Using LDA in GPAW 26.7.0, we calculate the surface energy of 10 films with (11-20) faces one at a time until one lies within 0.03 J/m² of 1.00 J/m².

The following table gives the mean nearest-neighbour distance of the candidates, taken from earlier calculations.

\begin{tabular}{lrrr}
\hline
candidate & crystal structure & film & mean nearest-neighbour distance (Å) \\
\hline
Pb3SeS2(11-20) & P-3m1 & 8.4 Å & 2.72 \\
CdHgTeS(11-20) & P3m1 & 6.5 Å & 2.52 \\
ScCoTeSe(11-20) & P3m1 & 3.7 Å & 2.42 \\
Si2Ge5C(11-20) & P3m1 & 7.5 Å & 2.19 \\
GaAlAs2(11-20) & R3m & 4.0 Å & 2.38 \\
Ag3Ge(11-20) & P-6m2 & 8.6 Å & 2.71 \\
Pb3TeSeS(11-20) & P3m1 & 6.4 Å & 2.74 \\
TlPb(11-20) & R-3m & 5.1 Å & 3.28 \\
Sr2CaF6(11-20) & P-3m1 & 3.9 Å & 2.27 \\
TaN(11-20) & WC type & 5.8 Å & 2.08 \\
\hline
\end{tabular}

Within films with (11-20) faces, earlier results show that the surface energy is mostly lower when the mean nearest-neighbour distance is larger. Candidates are chosen with this in mind.

The first candidate is CdHgTeS(11-20). Its surface energy comes out as 0.28 J/m².

This is too low, so the next candidate has a smaller mean nearest-neighbour distance: Sr2CaF6(11-20), with 2.27 Å. It gives 0.64 J/m².

Since the value is below the target, the next choice is Si2Ge5C(11-20), whose mean nearest-neighbour distance is smaller at 2.19 Å. The result is 0.98 J/m².

This is the crystal the search was looking for.